For NbMoTe4 (single layer), we look for the biaxial strain in its plane at which the film height comes to 3.76 Å, allowing a deviation of 0.01 Å. Each run uses PBEsol in CP2K 2026.2. Calculations are available only at the following settings: 0, +1, +2 and +4 %.

To start, we try 0 %, which gives 3.81 Å. Here the first result is too high, and it came from an extreme setting. That leaves settings on one side only. Taking +1 % next, we obtain 3.76 Å. That value lies close enough to the target of 3.76 Å, and the search stops after two runs.